The aim is to find, among 10 films with (111) faces, a crystal with an ionisation energy of 6.110 eV within 0.100 eV. Candidates are calculated one after another with HSE06@PBE in GPAW. The crystal structures had been relaxed with PBEsol before these calculations.

For each candidate, the band gap is already available from earlier calculations.

| candidate | crystal structure | film | band gap (eV) |
|---|---|---|---|
| Mg2OsH6(111) | Fm-3m | 7.6 Å | 4.45 |
| Cs2ZrI6(111) | Fm-3m | 20.0 Å | 3.01 |
| Mg2Si(111) | – | 15 Å, Mg at the surface | 0.89 |
| Na2O(111) | antifluorite | 12.8 Å | 3.03 |
| Li8Ag2O5(111) | – | 13 Å, Ag at the surface | 1.31 |
| Cs2HfCl6(111) | Fm-3m | 5.9 Å | 5.93 |
| Na2S(111) | – | 11 Å, Na at the surface | 3.37 |
| Cs2TeCl6(111) | Fm-3m | 12.1 Å | 3.50 |
| SnF2(111) | fluorite | 10.0 Å | 4.14 |
| Cs2SnCl6(111) | Fm-3m | 17.9 Å | 4.10 |

The choice here is guided by earlier results for films with (111) faces: a larger band gap mostly comes with a higher ionisation energy. For Cs2SnCl6(111), the first candidate, the calculated ionisation energy is 7.849 eV. The result lies above the target. The next candidate therefore has a smaller band gap: Cs2ZrI6(111), at 3.01 eV, which gives 6.114 eV. With this result, the search has found its crystal after two runs.